### Setting the volume per atom of Cu3Sn (Pmmn) by biaxial strain in the (010) plane

For Cu3Sn (Pmmn), the biaxial strain in the (010) plane is sought that brings the volume per atom to 13.59 Å³, within 0.02 Å³, using PBEsol calculations in the unnamed code. The accessible settings are limited to -3.6, -2.4, -1.2 and 0 %.

The search starts at -1.2 %, which gives 13.70 Å³. The value so far is too high. Since stretching a crystal usually gives it more volume, the next run uses -2.4 %, which gives 13.58 Å³.

That result meets the target of 13.59 Å³ within the tolerance. The search stops after two runs. By interpolation, the setting for exactly 13.59 Å³ is about -2.30 %.